The density of AlFe2O4 (spinel) as a function of biaxial strain in the (111) plane: locating the target

This part of the work searches over biaxial strain in the (111) plane for AlFe2O4 (spinel) until its density matches 4.74 g/cm³ to within 0.01 g/cm³, using PBEsol calculations in VASP. Runs are only possible at -1.5, -0.75, 0, +0.75 and +1.5 %.

The first run, at 0 %, gives 4.78 g/cm³. Our current value is too high, and stretching a crystal usually lowers its density. That tells us which side to search, so the next setting was +0.75 %, giving 4.74 g/cm³. That is within the tolerance, so the search ends here after two runs.